Finding the strain along [001] under uniaxial stress at which WMoTe4 (Pmmn) reaches a target mean nearest-neighbour distance

To find the strain along [001] under uniaxial stress that gives WMoTe4 (Pmmn) a mean nearest-neighbour distance of 2.7606 Å (within 0.0006 Å), I ran a series of rVV10 calculations in the unnamed plane-wave code. Only the following settings can be run: -1.5, -0.75, 0, +0.75 and +1.5 %.

The first run, at 0 %, gives 2.7659 Å. Here it helps to recall that stretching a crystal usually moves its atoms apart. The value is currently too high, so the next run uses -1.5 % and gives 2.7550 Å.

Fitting a straight line to the last two runs gives roughly -0.73 %. Taking the nearest available setting, -0.75 %, the result is 2.7606 Å. That is within tolerance of the target, so the search stops here.